We want the biaxial strain in the (001) plane at which the volume per atom of Nb3Ir (Pm-3n) comes to 17.24 Å³, give or take 0.05 Å³, and we are finding it with PET-OMAD-S in UPET 0.3.1. Runs are only possible at -2.4, -1.2, 0, +1.2 and +2.4 %.

The first run, at 0 %, gives 16.72 Å³. So far the result is too low. Since stretching a crystal usually gives it more volume, we moved to +2.4 % next, and that gave 17.24 Å³. That is within the tolerance, so the search ends here after two runs.